## Finding the share of Sb replaced by As for a set mean nearest-neighbour distance in Sb (R-3m)

At which share of Sb replaced by As does the mean nearest-neighbour distance of Sb (R-3m) come to 2.63 Å, within 0.02 Å? Calculations with LDA in VASP answer this. Only the settings 0, 25, 50, 75 and 100 % are available for this search.

The first run, at 50 %, gives 2.73 Å. This is above the target. One run does not show which way to move, so a second run follows at 25 %. It gives 2.82 Å.

A linear estimate from the last two runs puts the target near 78 %. The run at 75 %, the closest setting available, gives 2.63 Å. The value falls within the tolerance of the target, which ends the search.

All runs appear below in the sequence in which they were carried out.

| share replaced (%) | mean nearest-neighbour distance (Å) |
|---|---|
| 50 | 2.73 |
| 25 | 2.82 |
| 75 | 2.63 |